Workflow record: mean nearest-neighbour distance of LiNbO3 (C2/c) controlled by share of Li replaced by Na

At which share of Li replaced by Na would the mean nearest-neighbour distance of LiNbO3 (C2/c) come to 1.9973 Å, within 0.0030 Å? This was determined by PBEsol calculations in the unnamed code. Calculations could be carried out only at 0, 25, 50, 75 and 100 %.

At 75 %, the first run gave 1.9766 Å. The result was too low. With only one point, the direction was unknown, so 100 % was tried next, and it gave 1.9977 Å.

This was within the tolerance of the target, and the search ended after two runs. Interpolated between the runs, the setting for exactly 1.9973 Å was about 99.5 %.